The objective is a mean nearest-neighbour distance of 2.047 Å for PbTiO3 (P4mm), to within 0.001 Å, by adjusting the strain along [001] under uniaxial stress. Each run is a revTPSS calculation in VASP 6.6.1. Only the following settings can be evaluated: -1.5, -0.75, 0, +0.75 and +1.5 %.

The search begins at 0 %, which gives 2.042 Å.

This is below the target. As a single run does not show in which direction to move, a second run is made at -1.5 %. It gives 2.051 Å.

From a straight line through the previous two points, the target should be reached at roughly -0.83 %. The next run, at -0.75 %, gives 2.047 Å.

The result agrees with the target of 2.047 Å within the tolerance, so no further runs are needed.